Finding a crystal with a chosen minimum direct gap among crystals that contain lead

I look for a minimum direct gap of 0.6 eV, within 0.1 eV, among 13 crystals that contain lead. Each candidate is calculated separately with HSE06 in VASP 6.6.1. Before computing the values, I relaxed the structures with rev-vdW-DF2. The mean atomic mass is known in advance for all candidates:

\begin{tabular}{lrr}
\hline
candidate & structure & mean atomic mass (u) \\
\hline
SnPbCl4 & C2/m & 78 \\
Pb4TeSe3 & P4mm & 149 \\
Pb2SO & P-4m2 & 116 \\
SnPbO2 & Cm & 89 \\
Pb8Se7S & Pmmm & 140 \\
CaPbCl4 & P4/nmm & 65 \\
PbS & P6\_3mc & 120 \\
ZnPbTe2 & P-6m2 & 132 \\
TaPb3PO8 & R3m & 74 \\
PbSb2Te4 & R-3m & 137 \\
SnPbSeS & Amm2 & 109 \\
ZrSn2Pb3O9 & P4mm & 73 \\
PbSe & rock salt & 143 \\
\hline
\end{tabular}

Earlier results for crystals that contain lead show that those with a higher mean atomic mass mostly have a smaller minimum direct gap. I use this to choose candidates.

I start with Pb8Se7S. Its minimum direct gap comes out at 0.8 eV. Too high. Moving to a higher mean atomic mass, the next choice is PbSe (143 u), which yields 0.8 eV. That is above the target. Next is Pb4TeSe3, with a higher mean atomic mass of 149 u. Result: 0.7 eV. This crystal fits, which ends the search.